The task is to find, among 9 films that contain thallium, one whose work function is 3.18 eV to within 0.06 eV. Each candidate is calculated in turn with PBEsol in Quantum ESPRESSO 7.5.

We start from known values. The mean nearest-neighbour distance of each candidate has been calculated before, and the table shows the results.

| candidate | crystal structure | film | mean nearest-neighbour distance (Å) |
|---|---|---|---|
| TlFeNiS2(100) | I-4m2 | 5.5 Å | 2.284 |
| Tl2Cd3Au5(11-20) | – | 8 Å, Tl at the surface | 2.819 |
| TlMo3Te3(10-10) | P6_3/m | 8.2 Å | 2.802 |
| YMgTl(10-10) | P-62m | 19.4 Å | 2.984 |
| Li2MgTl(110) | Heusler | 7.1 Å | 2.825 |
| TlCu2Se2(101) | I4/mmm | 3.7 Å | 2.461 |
| BaTl2(11-20) | P6_3/mmc | 5.2 Å | 3.207 |
| TlNi2Se2(101) | I4/mmm | 7.3 Å | 2.358 |
| Ca3TlHg(100) | – | 8 Å, Tl at the surface | 3.137 |

Since earlier results for films that contain thallium show the work function mostly falling as the mean nearest-neighbour distance rises, we choose candidates with this in mind. Starting with Li2MgTl(110), we find a work function of 3.68 eV. Since the value is too high, we look for a larger mean nearest-neighbour distance. YMgTl(10-10), at 2.984 Å, gives 3.45 eV. Drawing a straight line through the last two points, we expect the target near a mean nearest-neighbour distance of 3.171 Å. The closest remaining candidate is Ca3TlHg(100), at 3.137 Å, which yields 3.16 eV. The result fits the target of 3.18 eV, so this is the crystal we wanted. In all, the search took three runs.